# Selecting from crystals of space group R3m by minimum direct gap

Which of 17 crystals of space group R3m has a minimum direct gap of 1.52 eV, within 0.10 eV? The minimum direct gap is calculated with PBE in VASP 6.6.1, one candidate at a time.

Earlier calculations give the mean nearest-neighbour distance for each candidate, as listed below.

```
candidate    mean nearest-neighbour distance (Å)
ScInCdO4                                   2.137
AlGa4As5                                   2.487
CuAsSe2                                    2.424
Al2Ga2Sb3As                                2.615
Ga7AsP6                                    2.388
Pb7Se3S4                                   3.037
Sn2Pb5Se2S5                                2.998
ZnAlTlO4                                   1.980
Al4Sb2AsP                                  2.516
ZrHfPb2O6                                  2.126
NaLiBrCl                                   2.743
GaAl3As4                                   2.482
Si13Ge                                     2.369
ZnSn3Te3Se                                 2.835
AlGa6P7                                    2.383
Zn5Pb2SeS6                                 2.446
VAlC2                                      1.905
```

Among crystals of space group R3m, a larger mean nearest-neighbour distance mostly goes with a smaller minimum direct gap, according to earlier results. The search uses this as a guide.

ZnSn3Te3Se is calculated first. The result is 0.66 eV. That is too low, so the next candidate has a smaller mean nearest-neighbour distance: Al2Ga2Sb3As, with 2.615 Å. It gives 0.16 eV. The value for Al2Ga2Sb3As moved the wrong way. The rule of thumb based on the mean nearest-neighbour distance is only a guide, and the search continues. Since the value is too low, ScInCdO4 is chosen next for its smaller mean nearest-neighbour distance, 2.137 Å. It gives 1.25 eV. By a linear estimate from the last two results, the target lies near a mean nearest-neighbour distance of 2.019 Å. The closest candidate left is ZnAlTlO4 (1.980 Å). It gives 0.88 eV. For ZnAlTlO4 the value went the wrong way, contrary to the rule of thumb. The mean nearest-neighbour distance alone does not decide the outcome, and the search continues. Since the value is too low, VAlC2 is chosen next for its smaller mean nearest-neighbour distance, 1.905 Å. It gives 1.45 eV. That settles it: this is the crystal that was looked for.